For 15 crystals that contain magnesium I look for a formation energy of −1.5132 eV/atom, allowing 0.0900 eV/atom. The formation energy is calculated in VASP 6.6.1 with PBE, one candidate after another.

Earlier calculations give the following values of mean nearest-neighbour distance for the candidates.

```
candidate	mean nearest-neighbour distance (Å)
La2MgMoO6 (R-3)	2.1090
LiMgCd (half-Heusler)	2.8189
MgSnSe2 (P4/mmm)	2.9126
MgCd2Sn3O6 (P3m1)	2.2022
Mg4Zr2SiSnN8 (P1)	1.9826
SrMg2Sb2 (P-3m1)	2.9946
MgHfZnSiO6 (R3)	1.8905
MgHg3SeS3 (R3m)	2.5643
MgZn3SeS3 (Amm2)	2.3818
MgZn2SnO4 (C2/m)	2.1451
Mg2ZnCdTe4 (Pm)	2.7557
MgSnTe2 (P4/mmm)	3.1044
Sr2MgReS6 (Fm-3m)	2.5740
EuMg2Sb2 (P-3m1)	2.9665
Mg4Cu4AsP3 (P-43m)	2.5366
```

The choice is guided by a trend seen earlier for crystals that contain magnesium. Where the mean nearest-neighbour distance is larger, the formation energy is mostly higher as well.

For SrMg2Sb2, the first candidate, the result is −0.7574 eV/atom.

The value exceeds the target. Next comes Sr2MgReS6, with a smaller mean nearest-neighbour distance of 2.5740 Å, and it gives −0.9639 eV/atom.

Since the result lies above the target, I choose a candidate with a smaller mean nearest-neighbour distance. It is MgZn3SeS3 (2.3818 Å), and the result is −0.9264 eV/atom.

The result for MgZn3SeS3 moved away from the target, against the rule of thumb, so mean nearest-neighbour distance is not all that counts. I continue the search. Since the result lies above the target, I choose a candidate with a smaller mean nearest-neighbour distance. It is La2MgMoO6 (2.1090 Å), and the result is −2.8459 eV/atom.

The linear estimate through the last two points is a mean nearest-neighbour distance of 2.2984 Å. The nearest candidate still open is MgCd2Sn3O6, with 2.2022 Å. The result is −1.1670 eV/atom.

On a straight line through the last two results the target lies at a mean nearest-neighbour distance of about 2.1830 Å, so I go to MgZn2SnO4, which comes nearest among the rest at 2.1451 Å. It yields −1.4582 eV/atom.

The search is complete after six runs, since this is the crystal sought.